# Which biaxial strain in the (001) plane gives LaS (rock salt) the wanted mean nearest-neighbour distance

Calculations with PBEsol in GPAW determine at which biaxial strain in the (001) plane the mean nearest-neighbour distance of LaS (rock salt) reaches 2.8853 Å, to within 0.0009 Å. Calculations are available only at 0, +1, +2 and +3 %.

Starting at 0 %, the value is 2.9033 Å. The opening run, at an extreme setting, gave too high a value. That leaves settings on a single side. Next is +2 %, with a result of 2.8912 Å. A straight line through the two latest results meets the target near +3.0 %, so the next run uses +3 % and gives 2.8850 Å. The value falls within the tolerance, and no further runs are needed.